We search among 9 crystals that contain magnesium for one with an effective hole mass of 1.4 mₑ within 0.1 mₑ, computing one candidate at a time with r2SCAN in VASP. Earlier calculations give the band gap for every candidate, as the following table shows.

```
candidate      structure  band gap (eV)
MgZn3Cl8              P1          4.978
MgZnCd2Te4            Cm          1.621
MgZn2SeS2           P3m1          2.273
Mg3Zn2CdSe3S3       P31m          2.370
Cs3Mg3Br5Cl4         P-1          4.919
SrMgO2            P4/mmm          2.549
Mg3Al2N4            C2/c          3.486
Mg2Cd4Te5S            Cm          1.574
MgGeSnS3            P3m1          0.423
```

The choice follows a trend seen in earlier results for crystals that contain magnesium. Those with a larger band gap mostly also have a larger effective hole mass.

The first candidate is Mg2Cd4Te5S, and its effective hole mass comes out as 0.3 mₑ. This is too low, so we take a crystal with a larger band gap next: MgZn3Cl8, whose band gap is 4.978 eV. It gives 1.4 mₑ. This crystal matches the target of 1.4 mₑ, and the search stops after two runs.